# Finding the biaxial strain in the (0001) plane that gives CdHgS2 (P3m1) a chosen volume per atom

Task: find the biaxial strain in the (0001) plane that gives CdHgS2 (P3m1) a volume per atom of 24.618 Å³, within 0.060 Å³. The answer comes from Stillinger-Weber calculations done in LAMMPS. Runs can only be done at -1.2, 0, +1.2 and +2.4 %.

At 0 %, the first value is 24.984 Å³. So far the result is too high. It is known that stretching a crystal usually gives it more volume. This points to −1.2 % as the next setting, which gives 24.591 Å³.

This result is close enough to the target, so no further run is needed. If one interpolates between the runs, exactly 24.618 Å³ falls at about −1.12 %.